This search concerns 10 crystals of space group P4/mmm that contain oxygen, of which one with a minimum direct gap within 0.05 eV of 2.01 eV is to be found. Each candidate is evaluated separately in Quantum ESPRESSO with revPBE. All structures were relaxed beforehand with PBE, and these geometries were kept for the present calculations. The candidates and their previously known mean atomic masses are as follows.

\begin{tabular}{lr}
\hline
candidate & mean atomic mass (u) \\
\hline
HfTi2Pb3O9 & 69 \\
Ba2HfTiO6 & 60 \\
Sr2TiPbO6 & 53 \\
Ba2ScNbO6 & 51 \\
Sr2ScNbO6 & 41 \\
TaBrO2 & 73 \\
Ca2ScNbO6 & 31 \\
TaHO2 & 53 \\
HfSn2Pb3O9 & 79 \\
TaClO2 & 62 \\
\hline
\end{tabular}

Among crystals of space group P4/mmm that contain oxygen, a higher mean atomic mass has mostly been found together with a larger minimum direct gap in earlier results, and the search is guided accordingly.

1. The search begins with Sr2ScNbO6, giving 1.02 eV.
2. To bring the value up, the next pick had a higher mean atomic mass. It was TaClO2, whose mean atomic mass was 62 u, and the result was 2.22 eV.
3. A straight line through the last two results put the target at a mean atomic mass of about 58 u. Of the remaining candidates, Ba2HfTiO6 came nearest (60 u) and gave 2.01 eV.

The target of 2.01 eV is thereby met within the tolerance, and this crystal is identified as the one sought.